**Tuning the volume per atom of Rb3Bi (Fm-3m) by strain along [111] under uniaxial stress**

For Rb3Bi (Fm-3m), we look for the strain along [111] under uniaxial stress that gives a volume per atom of 44.9 Å³, accepting a deviation of 0.1 Å³. The runs are done with VASP 6.6.1 at the SCAN level. For this question, only the settings -0.75, 0, +0.75 and +1.5 % are open to us in the runs.

We start at 0 % and obtain 45.1 Å³. Known from physics: stretching a crystal usually gives it more volume. With the current value too high, the search moves to -0.75 % and obtains 44.9 Å³. Since this value is within the tolerance, we stop here, after two runs.